Among 12 crystals that contain arsenic, we look for one with a density of 5.476 g/cm³, within 0.040 g/cm³. The density is calculated for one candidate at a time with BLYP+D3(BJ) in SIESTA. We already know the mean atomic mass of all candidates. The table lists it.

| candidate | structure | mean atomic mass (u) |
|---|---|---|
| In6SbAs4P | Cm | 95.1 |
| AlIn3AsP3 | Aem2 | 67.4 |
| Mg3As2 | P-3m1 | 44.6 |
| AlInBiAs | Pmm2 | 106.4 |
| Al2In6SbAsP6 | Cm | 70.3 |
| Al2In2BiSbAs2 | Pmm2 | 95.5 |
| AlInSbAs | Pmm2 | 84.6 |
| Al2Ga2SbAs3 | Amm2 | 67.5 |
| In3SbAs2 | Cmc2_1 | 102.7 |
| In3As2P | Cmc2_1 | 87.5 |
| AlGa3TlAs5 | R3m | 81.5 |
| BeSnAs2 | R3m | 69.4 |

The choice of candidates is guided by what earlier results show for crystals that contain arsenic: a higher mean atomic mass usually comes with a higher density.

Starting with BeSnAs2, we find a density of 5.207 g/cm³. To bring the value up toward the target, we take AlGa3TlAs5, with a higher mean atomic mass of 81.5 u. Its result is 5.477 g/cm³. This is close enough to the target of 5.476 g/cm³, so this crystal is the one the search was looking for, found after two runs.